Out of 14 point defects in crystals that contain silicon, one with a maximum gap near the Fermi level of 5.074 eV is wanted, within 0.200 eV. The maximum gap near the Fermi level of each candidate is calculated separately, with HSE06 in the unnamed plane-wave code. The following table gives the distance to the site's neighbours of the candidates, based on earlier calculations.

```json
[
  {"candidate": "BaSi2", "crystal structure": "Pnma", "defect": "Ru-doped, cell of 24 atoms", "mean distance to neighbours (Å)": 2.441},
  {"candidate": "MgGa2SiN4", "crystal structure": "I-42m", "defect": "In-doped, cell of 40 atoms", "mean distance to neighbours (Å)": 2.110},
  {"candidate": "SiO2", "crystal structure": "rutile", "defect": "6.25% Se", "mean distance to neighbours (Å)": 1.947},
  {"candidate": "TiFe4Si3", "crystal structure": "P4/mmm", "defect": "Sb-doped, cell of 32 atoms", "mean distance to neighbours (Å)": 2.447},
  {"candidate": "ZrSiO4", "crystal structure": "I4_1/amd", "defect": "H-doped, cell of 36 atoms", "mean distance to neighbours (Å)": 1.469},
  {"candidate": "MgCu2SiSe4", "crystal structure": "Pmn2_1", "defect": "Cl-doped, cell of 32 atoms", "mean distance to neighbours (Å)": 2.600},
  {"candidate": "Ni2SiO4", "crystal structure": "spinel", "defect": "Fe-doped, cell of 28 atoms", "mean distance to neighbours (Å)": 2.102},
  {"candidate": "WSi2", "crystal structure": "P6_222", "defect": "Sn-doped, cell of 27 atoms", "mean distance to neighbours (Å)": 2.704},
  {"candidate": "SrSiO3", "crystal structure": "cubic perovskite", "defect": "S-doped, cell of 40 atoms", "mean distance to neighbours (Å)": 2.273},
  {"candidate": "Cu2SiS3", "crystal structure": "Cmc2_1", "defect": "Cd-doped, cell of 36 atoms", "mean distance to neighbours (Å)": 2.534},
  {"candidate": "Si3N4", "crystal structure": "P31c", "defect": "Pd-doped, cell of 28 atoms", "mean distance to neighbours (Å)": 1.969},
  {"candidate": "ZnCu2SiTe4", "crystal structure": "I-42m", "defect": "S-doped, cell of 32 atoms", "mean distance to neighbours (Å)": 2.346},
  {"candidate": "MgSiN2", "crystal structure": "Pna2_1", "defect": "Mn-doped, cell of 32 atoms", "mean distance to neighbours (Å)": 2.119},
  {"candidate": "SiN2", "crystal structure": "Pa-3", "defect": "W-doped, cell of 48 atoms", "mean distance to neighbours (Å)": 2.033}
]
```

In earlier results for point defects in crystals that contain silicon, the distance to the site's neighbours and the maximum gap near the Fermi level mostly move in opposite directions, so that a larger distance to the site's neighbours tends to mean a smaller maximum gap near the Fermi level. The candidates are picked with this in mind.

The first candidate is Sn-doped WSi2, and its maximum gap near the Fermi level comes out at 0.326 eV. Since the value is too low, the next choice is Pd-doped Si3N4, with a smaller distance to the site's neighbours of 1.969 Å. The result is 2.366 eV. This is too low, so the next candidate has a smaller distance to the site's neighbours: H-doped ZrSiO4, whose distance to the site's neighbours is 1.469 Å. It gives 4.878 eV. With this result, the search for a crystal near 5.074 eV is complete.